Using PBEsol in VASP 6.6.1, we calculate the mean nearest-neighbour distance of one candidate after another from 11 crystals that contain scandium until one comes within 0.02 Å of 2.35 Å. The table below gives the mean atomic mass of each candidate, which is known in advance.

```
candidate          mean atomic mass (u)
LiSc2Rh (Heusler)                    50
ScGaIn2N4 (C2/m)                     50
YScGaInN4 (P2/m)                     47
Sc3NiPt2 (P-3m1)                     97
Sc5Al2InN8 (Cmm2)                    32
Y2ScAlInN5 (Imm2)                    43
Sc3InO (Pm-3m)                       53
ScGa2InN4 (Imma)                     44
Sc2CdAuGe2 (Pmm2)                    91
Sc2GaP3 (P-6m2)                      42
Sc3In2N5 (R-3m)                      43
```

For crystals that contain scandium, previous results indicate that the mean nearest-neighbour distance is mostly larger where the mean atomic mass is higher. The search makes use of this when choosing the next crystal.

The search begins with LiSc2Rh, for which the calculation gives 2.81 Å.

As the result lies above the target, the next choice is Sc5Al2InN8, with a lower mean atomic mass of 32 u. It gives 2.16 Å.

Assuming a straight line through the last two results gives an estimated mean atomic mass of 37 u. Of the candidates still open, Sc2GaP3, with 42 u, is closest. It gives 2.61 Å.

At this point the search stops. To fit, a crystal would need a mean atomic mass somewhere between 32 u and 42 u, as the rule behind the search and the values obtained so far suggest. None of the untried candidates has a mean atomic mass in that interval. The nearest value was 2.16 Å, for Sc5Al2InN8.